We looked for the pressure that brings the minimum optical phonon frequency of Zn2CdHgS4 (P3m1) to 23.83 cm⁻¹ (tolerance 0.50 cm⁻¹), calculating with PBE in VASP. Only 0, 2, 4 and 6 GPa can be used as settings for the runs.

The run at 0 GPa comes out at 25.37 cm⁻¹. Starting from an extreme setting gave a value above the target. That leaves only the settings on one side, and 4 GPa comes next, at 20.85 cm⁻¹. Drawing a straight line through the last two results suggests about 1.4 GPa. The nearest setting we can use is 2 GPa, giving 23.76 cm⁻¹. That meets the tolerance, and the search finishes after three runs.